The task is to find the pressure at which Sr2TiRuO6 (P4/mmm) has a lattice parameter a of 3.893 Å, within 0.001 Å. The calculations are carried out with r2SCAN in VASP. The runs are restricted to 0, 1.5, 3 and 4.5 GPa, and no other settings can be used.

The first calculation is made at 0 GPa and gives 3.922 Å. At this stage the value is too high. We know that pressure usually shortens the lattice parameters, so we move to 1.5 GPa and obtain 3.912 Å. A linear estimate from the last two runs puts the target at about 4.3 GPa. The nearest setting we can use is 4.5 GPa, giving 3.893 Å. The target of 3.893 Å is met within the tolerance, and the search ends here.

All of the runs mentioned in this section are set out in the table below, in order of when they were carried out.

| pressure (GPa) | a (Å) |
|---|---|
| 0 | 3.922 |
| 1.5 | 3.912 |
| 4.5 | 3.893 |